Finding a target band gap among crystals of three elements

Target: a band gap of 1.63 eV, tolerance 0.10 eV, among 11 crystals of three elements. The calculations use HSEsol in VASP 6.6.1 and treat one candidate at a time. These calculations use structures relaxed earlier with PBEsol. The mean atomic mass of each candidate, known beforehand, appears below.

| candidate | structure | mean atomic mass (u) |
|---|---|---|
| Ga3AlAs4 | P3m1 | 67 |
| CaSb2O6 | P-31m | 42 |
| KMgH3 | cubic perovskite | 13 |
| MgAs2O6 | P4_2/mnm | 30 |
| Al3GaBi4 | P-43m | 123 |
| NaGaSe2 | I-42d | 63 |
| NaLi5Sb2 | P3m1 | 38 |
| ZnCd3Se4 | P-43m | 90 |
| Pb6SeS5 | P-3m1 | 124 |
| HgZnTe2 | P3m1 | 130 |
| ScAuSn | half-Heusler | 120 |

For crystals of three elements, earlier results link a higher mean atomic mass to a smaller band gap in most cases. The search uses this to pick candidates.

The search begins with CaSb2O6, whose band gap is 4.47 eV. Since the value is too high, we choose HgZnTe2, whose mean atomic mass is higher at 130 u. Its result is 0.73 eV. The linear estimate from the last two results is a mean atomic mass of about 109 u. The nearest remaining candidate is ScAuSn, at 120 u, which gives 0.32 eV. The rule of thumb fails for ScAuSn, whose result lies further from the target. Other factors than the mean atomic mass matter too. Since the value is too low, we choose ZnCd3Se4, whose mean atomic mass is lower at 90 u. Its result is 1.61 eV. The result matches the target of 1.63 eV within the tolerance. This is the crystal the search looks for.